We want the biaxial strain in the (110) plane that brings the band gap of KI (CsCl type) to 4.022 eV. A deviation of up to 0.008 eV is accepted. The runs use rSCAN, in Quantum ESPRESSO. Before these calculations, each crystal structure had been relaxed with PBEsol. The available settings are 0, +0.8, +1.6 and +2.4 %. No others can be run.

At +1.6 %, the starting point, the value is 3.963 eV. The result lies below the target, and one run gives no direction. So we also run at 0 %, which gives 4.045 eV.

On a straight line through the last two results, the target lies at about +0.45 %. At +0.8 %, the nearest available setting, we get 4.004 eV. The target of 4.022 eV lies between the results for 0 % and +0.8 %. These are neighbouring settings. Neither result is within the tolerance. The closest is +0.8 %, at 4.004 eV. A straight line between the two reaches the target at about +0.45 %.

The table below lists every run described above, in the order in which they were made.

```
strain (%)	band gap (eV)
1.6	3.963
0	4.045
0.8	4.004
```